**Finding the biaxial strain in the (110) plane that gives NaInO (P4/mmm) a chosen density**

At which biaxial strain in the (110) plane does the density of NaInO (P4/mmm) reach 4.756 g/cm³, within 0.008 g/cm³? Calculations with PBE in CP2K answer this. The choice is limited to 0, +0.75, +1.5 and +2.25 %, since runs are possible only there.

At 0 %, the first run gives 4.856 g/cm³. So far the result is too high, and stretching a crystal usually lowers its density. The search therefore continues with +1.5 %, giving 4.755 g/cm³. The result is within the tolerance, and no further run is needed. Interpolation between the runs puts exactly 4.756 g/cm³ at about +1.485 %.